The goal is the pressure at which GeSnC14 (P-4m2) has a volume per atom of 7.374 Å³, to within 0.020 Å³. Runs use PET-OMAD-S in UPET. Settings available for runs: 0, 4, 8 and 16 GPa. Intermediate values are not covered.

The first run, at 8 GPa, gives 7.317 Å³.

Pressure lowers the volume per atom. With the value so far too low, the search continues at 4 GPa, which yields 7.409 Å³.

No setting reaches the target. 4 GPa and 8 GPa are neighbouring settings whose results bracket 7.374 Å³, but neither lies within the tolerance. The closer one is 4 GPa, with 7.409 Å³. A straight line between the two results reaches the target at about 5.5 GPa.